Among 11 crystals that contain tellurium, we seek one whose volume per atom is 33.573 Å³ within 0.400 Å³, calculating candidates one by one with r2SCAN in VASP.

Known values of mean atomic mass for the candidates are as follows.

| candidate | structure | mean atomic mass (u) |
|---|---|---|
| HgSnTeS | P4/mmm | 120 |
| LaTe | NiAs type | 133 |
| MoSnTe4 | P2/m | 121 |
| CdHg3Te2SeS | Cm | 135 |
| ZnCd5Te6 | C2/m | 116 |
| KGaTeO | Pmm2 | 63 |
| SnPbTe2 | R-3m | 145 |
| WPb2TeO8 | I-4 | 71 |
| AlAgTe2 | I-42d | 98 |
| Cs2TeI6 | Fm-3m | 128 |
| Hg3Te2Se | C222_1 | 156 |

The choice is guided by earlier results for crystals that contain tellurium: in these, a higher mean atomic mass mostly comes with a larger volume per atom. KGaTeO comes first and gives 25.698 Å³. With the result below the target, the search moves to a higher mean atomic mass and takes AlAgTe2 (98 u), which gives 30.679 Å³. The value is too low, which points to a higher mean atomic mass. The next candidate, ZnCd5Te6 at 116 u, gives 28.550 Å³. Against the rule of thumb, the value for ZnCd5Te6 is further from the target than before. The mean atomic mass is therefore not all that counts, and further candidates follow. The next candidate, CdHg3Te2SeS, has a higher mean atomic mass of 135 u, chosen because the last result was too low. Its result is 31.472 Å³. Following a straight line through the two latest results, the target lies at a mean atomic mass near 149 u, so SnPbTe2 (145 u), the nearest remaining candidate, is tried and gives 33.633 Å³. The search therefore ends here, with this crystal as the one sought.